Selecting from crystals that contain beryllium by refractive index

This section searches 13 crystals that contain beryllium for one with a refractive index of 2.673, within 0.040, calculating one candidate at a time with PBEsol in VASP.

Listed below is the band gap for each candidate, as found in earlier calculations.

| candidate | structure | band gap (eV) |
|---|---|---|
| ZnBe3O4 | I-42m | 4.3 |
| Be6Te5S | Cm | 1.7 |
| Zn3BeSe4 | P3m1 | 1.7 |
| Be5HgTe6 | Cm | 1.6 |
| Zn3BeTe4 | P3m1 | 1.6 |
| Zn2BeS3 | R3m | 2.8 |
| BeSeO4 | I-4 | 4.1 |
| Be3CdO4 | Pm | 1.7 |
| BeTe | zinc blende | 1.8 |
| Mg3BeSe4 | P-43m | 2.6 |
| BeTe | wurtzite | 2.1 |
| MgBe3Te4 | P-43m | 2.0 |
| BeS | rock salt | 1.0 |

In earlier results for crystals that contain beryllium, those with a larger band gap were mostly the ones with a lower refractive index. This is used to pick the next candidate.

1. The search begins with Zn2BeS3, which gives 2.411.
2. For MgBe3Te4, chosen for its smaller band gap of 2.0 eV after a result that was too low, the calculation gives 2.660.

With this crystal found, the search is complete after two runs.